Finding a crystal among crystals that contain sulfur that has the wanted band gap

Question: which of 12 crystals that contain sulfur reaches a band gap of 1.803 eV, to within 0.070 eV? Candidates are run one after another with WC in Elk 10.4.9. All geometries were relaxed with PBE first, and the values here were calculated on those.

The mean atomic mass is already known for every candidate and is listed below.

```json
[
  {"candidate": "MgCdS2", "structure": "P3m1", "mean atomic mass (u)": 50},
  {"candidate": "Yb4SO3", "structure": "Pm-3m", "mean atomic mass (u)": 97},
  {"candidate": "Zn2SeS", "structure": "P6_3mc", "mean atomic mass (u)": 60},
  {"candidate": "Cs2BaHfS4", "structure": "P-3m1", "mean atomic mass (u)": 89},
  {"candidate": "Ni2SeS", "structure": "P-4m2", "mean atomic mass (u)": 57},
  {"candidate": "Zn2Cd2SeS3", "structure": "Pm", "mean atomic mass (u)": 66},
  {"candidate": "CdZnS2", "structure": "P3m1", "mean atomic mass (u)": 60},
  {"candidate": "K3SI", "structure": "R3", "mean atomic mass (u)": 55},
  {"candidate": "CuAgS", "structure": "Cmcm", "mean atomic mass (u)": 68},
  {"candidate": "Hg2SeS", "structure": "R-3m", "mean atomic mass (u)": 128},
  {"candidate": "Li2ZnSnS4", "structure": "I-4", "mean atomic mass (u)": 41},
  {"candidate": "Cs2BaZrS4", "structure": "P-3m1", "mean atomic mass (u)": 78}
]
```

The choice is guided by earlier results for crystals that contain sulfur, where the band gap is mostly smaller when the mean atomic mass is higher.

The search begins with Yb4SO3, at 0.000 eV.

The result is below the target, so the next candidate should have a lower mean atomic mass. MgCdS2, with 50 u, comes out at 1.759 eV.

That fits, so the search stops with this crystal.